I looked for the pressure at which the density of HfTiSi4 (F222) reaches 6.363 g/cm³, within 0.020 g/cm³, by calculating it with PBE in CP2K. Only 0, 2.5, 5 and 7.5 GPa can be used as settings.

Starting at 0 GPa, I obtain 6.138 g/cm³. I found the value to be too low. As pressure raises the density, the next setting to try was 2.5 GPa, and it gave 6.248 g/cm³. A linear estimate from the last two points gives about 5.1 GPa, so I chose the nearest available setting, 5 GPa. This yields 6.352 g/cm³. That is close enough to the target of 6.363 g/cm³, and no further runs were needed.